The density of states near the Fermi level of Ti2TaMo3 (Cmmm) is to be brought to 1.131 states/eV per atom, within 0.008 states/eV per atom, by choosing the biaxial strain in the (001) plane. Each run is a PBEsol calculation in GPAW 26.7.0. Restrict the search to -2, -1, 0, +1 and +2 %, since these are the only settings at which runs can be carried out.

We start at 0 % and obtain 1.090 states/eV per atom. The result is too low. To find the direction a second run is needed: at +2 % it gives 1.017 states/eV per atom. A straight line through the two latest results meets the target near −1.1 %, so the next run is at −1 %: 1.129 states/eV per atom. This is within the tolerance of the target, so the search ends here.

For reference, all of the runs are set out below in the order in which they were made.

\begin{tabular}{lr}
\hline
strain (\%) & DOS within 0.2 eV of the Fermi level (states/eV per atom) \\
\hline
0 & 1.090 \\
2 & 1.017 \\
-1 & 1.129 \\
\hline
\end{tabular}